At which pressure does the volume per atom of HfAlPd2 (Heusler) come to 14.84 Å³, within 0.06 Å³? Calculations with PBEsol in VASP are used to answer this. Runs can be performed at 0, 4, 8 and 16 GPa, and at no other setting.

Starting at 8 GPa, the calculation returns 15.33 Å³. It is known that pressure lowers the volume per atom. As the value was too high, the search moved to 16 GPa, and the result was 14.80 Å³. This lies within the tolerance of the target value, and the search ends here. Between the runs, the interpolated setting for exactly 14.84 Å³ is about 15.40 GPa.